I want to know at which strain along [100] under uniaxial stress the band gap of Mg2SiGeN4 (Pc) reaches 3.373 eV, within 0.004 eV. I answer this with PBEsol calculations in VASP 6.6.1. The available runs cover -1.6, -0.8, 0, +0.8 and +1.6 % and nothing in between.

At +1.6 % the result is 3.289 eV. My first run used a setting at one end of the available range, and the value came out too low. That left only the settings on one side. I ran 0 % next, and it gave 3.342 eV.

Drawing a straight line through the last two results puts the target at about -0.94 %. At -0.8 %, the nearest setting I can use, the result is 3.360 eV. By a linear estimate from the last two runs, the target lies near -1.38 %. I run the closest available setting, -1.6 %, and get 3.373 eV. This result meets the target within the tolerance, and four runs were enough.